## A crystal with the wanted maximum atomic spin moment among films that contain nickel

Which of 12 films that contain nickel has a maximum atomic spin moment of 4.25 μB, to within 0.10 μB? I answer it with WC in SIESTA 5.4.2, one candidate after another. The structures come from an earlier relaxation with PBE, not with the method used here. Earlier calculations give the density of states near the Fermi level for each candidate, listed below.

\begin{tabular}{lrrr}
\hline
candidate & crystal structure & film & DOS within 0.2 eV of the Fermi level (states/eV per atom) \\
\hline
Fe3Ni2(001) & C2/m & 16.5 Å & 0.91 \\
MnAlNiPd(110) & P4mm & 8.3 Å & 0.45 \\
FeNiB2(010) & Amm2 & 8.7 Å & 0.52 \\
NiPd5(10-10) & P-3m1 & 9.6 Å & 1.80 \\
MnNiTe2(10-10) & P-3m1 & 14.1 Å & 0.54 \\
Fe2NiPt(110) & Pmmm & 4.3 Å & 1.10 \\
CoNi3Pd2(010) & Amm2 & 3.7 Å & 1.57 \\
MnFe2CoNi2(001) & P2/m & 18.3 Å & 0.69 \\
FeNi3(111) & Cu3Au type & 8.2 Å & 0.86 \\
Ni3Pd(111) & Cu3Au type & 6.3 Å & 1.99 \\
MnNi2Sn(110) & Heusler & 8.6 Å & 0.64 \\
ZnFeNiSn(110) & P4mm & 8.6 Å & 0.55 \\
\hline
\end{tabular}

I let earlier results for films that contain nickel guide the choice. In those, the maximum atomic spin moment is mostly smaller where the density of states near the Fermi level is higher.

The first candidate is Fe2NiPt(110), with a maximum atomic spin moment of 2.96 μB.

Since the result lies below the target, I pick FeNiB2(010), whose density of states near the Fermi level is lower at 0.52 states/eV per atom. It gives 2.13 μB.

Against the rule of thumb, FeNiB2(010) takes me further from the target. Clearly more than the density of states near the Fermi level matters. Since the result lies below the target, I pick MnAlNiPd(110), whose density of states near the Fermi level is lower at 0.45 states/eV per atom. It gives 4.22 μB.

That is within the tolerance, so this is the crystal the search was for.